The question addressed is at which pressure the density of Ni3Pd3Si2Ge (P-6) reaches 8.95 g/cm³, within 0.03 g/cm³. This is answered by SevenNet-l3i5 calculations in SevenNet 0.13.0. Only the settings 0, 4, 8, 12 and 16 GPa are available for the runs.

A first run was made at 0 GPa, giving 8.78 g/cm³.

It is known that pressure raises the density. As the current value is too low, 4 GPa is chosen for the next run, and a value of 8.97 g/cm³ is obtained. The result lies within the tolerance of the target, and no further runs are made. In total, two runs were required.